## Crystals that contain zirconium: selection by density

The question addressed was which of 12 crystals that contain zirconium would have a density of 6.22 g/cm³ with a tolerance of 0.30 g/cm³. Calculations with PBE in VASP were performed on one candidate at a time.

The following table gives the mean atomic mass of each candidate, which was known before the search began.

```
candidate  structure  mean atomic mass (u)
ZrGa3Ag        Pm-3m                  81.7
ZrPd3Ge2        Cmmm                  92.6
ZrNb2N4        I-42m                  47.6
ZrH4            P2/m                  19.1
Li3ZrN2         Cmmm                  23.3
ZrSi2O6         C222                  27.0
ZrCl5          P-6m2                  44.7
Zr5TiN6       P4/mmm                  49.0
Zr3PdSe4       Pm-3m                  87.0
Zr3TiN4        Pm-3m                  47.2
Zr2CrN2        P-3m1                  52.5
ZrTa3N4         Pmmm                  86.3
```

The choice of candidates was guided by earlier results for crystals that contain zirconium, in which the density was mostly higher where the mean atomic mass was higher.

The search began with ZrPd3Ge2, which gave a density of 8.99 g/cm³. The value lay above the target, so the search moved to a lower mean atomic mass. For ZrGa3Ag, with 81.7 u, the calculation gave 6.02 g/cm³. This crystal satisfied the requirement of 6.22 g/cm³, and the search closed after two runs.